### Biaxial strain in the (0001) plane needed for a chosen band gap in BeTe (wurtzite)

The question is which biaxial strain in the (0001) plane gives BeTe (wurtzite) a band gap of 2.85 eV, within 0.02 eV. It was answered by calculations with HSE06@PBE in GPAW 26.7.0. Be aware that the structures were not relaxed with the same method. The relaxation was done earlier with PBE. Calculations are available only at the following settings: -3.6, -2.4, -1.2 and 0 %.

The search begins at 0 %, which gives 2.89 eV.

The first run sat at one end of the available settings and its value came out too high. That leaves only the settings on one side, so the next run uses -2.4 %, which gives 2.66 eV.

The target lies between the results at -2.4 % and 0 %, so the next run is at -1.2 %, between the two. It gives 2.84 eV.

The search is finished: the result lies within the tolerance, reached in three runs.

By interpolation between the runs, the value would equal 2.85 eV at roughly -0.96 %.